This experiment searches 10 indium-doped crystals that contain gold for a substitution energy of 0.384 eV, with a tolerance of 0.040 eV. The substitution energy of each candidate is obtained separately with PET-MAD-S 1.6 in UPET.

For each candidate, the change in volume per atom is already available from previous calculations, as follows.

| candidate | crystal structure | defect | change in volume (%) |
|---|---|---|---|
| Zr3Au | Pm-3n | In-doped, cell of 32 atoms | 0.860 |
| AgAu3 | I4/mmm | In-doped, cell of 32 atoms | 0.579 |
| Li2CdAu | Heusler | In-doped, cell of 32 atoms | 0.274 |
| NaAu2 | cubic Laves | In-doped, cell of 24 atoms | 1.062 |
| Au | hcp | In-doped, cell of 36 atoms | 0.519 |
| ZnAu2SnTe4 | I-42m | In-doped, cell of 32 atoms | −0.466 |
| SrAuSi3 | I4mm | In-doped, cell of 25 atoms | 2.594 |
| AuPd | P4/mmm | In-doped, cell of 32 atoms | 0.802 |
| BaAu2SnS4 | C222_1 | In-doped, cell of 32 atoms | −0.605 |
| Cu3AuSn4 | P2/m | In-doped, cell of 32 atoms | −0.127 |

For indium-doped crystals that contain gold, previous results show that the substitution energy is mostly higher where the change in volume per atom is larger. The next candidate is chosen with this in mind.

The search starts with In-doped Li2CdAu, which gives −0.132 eV. Below target. Next: In-doped Zr3Au, larger change in volume per atom (0.860 %). Result: 0.394 eV. That identifies the crystal in question, and the search stops here.